Among 12 crystals of space group P2/m, I wanted one with a lattice parameter a of 6.4985 Å, to within 0.0500 Å. The lattice parameter a was calculated with HSE06 in VASP 6.6.1 for one candidate at a time. I had the mean atomic mass for every candidate beforehand. Here it is:

| candidate | mean atomic mass (u) |
|---|---|
| Cd4SiGeO8 | 48.45 |
| YAl2InN4 | 39.21 |
| Sc2GaInN4 | 41.31 |
| BaSrPb4 | 175.62 |
| YScAlInN4 | 41.46 |
| Cd4SiSnO8 | 51.74 |
| YSc2InN4 | 43.71 |
| Sc2AlInN4 | 35.97 |
| ScInAg2S4 | 62.97 |
| ScAg2SbS4 | 63.84 |
| ScAg2BiS4 | 74.74 |
| ScAg2AsS4 | 57.98 |

The choice follows a trend seen earlier among crystals of space group P2/m, where a higher mean atomic mass mostly goes with a larger lattice parameter a.

1. The search starts at Sc2GaInN4, whose lattice parameter a is 5.4032 Å.
2. That is too low, so next is a crystal with a higher mean atomic mass: ScAg2BiS4, with 74.74 u. It gives 6.8102 Å.
3. By a straight line through the two latest results, the target lies near a mean atomic mass of 67.33 u. So next is ScAg2SbS4, at 63.84 u: 6.7264 Å.
4. To bring the value down I chose Cd4SiGeO8, with a lower mean atomic mass (48.45 u). It gives 5.4679 Å.
5. Drawing a straight line through the last two results points to a mean atomic mass near 61.05 u. I ran ScInAg2S4, with 62.97 u, and got 6.6930 Å.
6. The linear estimate from the last two points gives a mean atomic mass of about 60.66 u. Of the remaining crystals, ScAg2AsS4 comes closest at 57.98 u, with 6.5091 Å.

This crystal is the match, and the search is finished after six runs.